My target is a lattice parameter a of 2.7501 Å for PtRu (WC type), with a tolerance of 0.0010 Å. I vary the pressure and calculate each setting with r2SCAN in VASP 6.6.1. I can only run calculations at the following settings: 0, 2, 4, 6 and 8 GPa.

I started at 0 GPa, which gives 2.7595 Å. The value so far was too high. Since pressure usually shortens the lattice parameters, I moved to 2 GPa, on the side this points to, and obtained 2.7531 Å. The result is still short of the target, so I went further, to 6 GPa. The result there is 2.7409 Å. With the target bracketed by 2 GPa and 6 GPa, I chose 4 GPa between them. The result is 2.7469 Å. I found no setting that works. The target of 2.7501 Å falls between the results for 2 GPa and 4 GPa, and there is no available setting between these two. Both results miss the tolerance. The closest is 2 GPa, at 2.7531 Å. Interpolating linearly, I estimate that the target would be reached at about 3.0 GPa.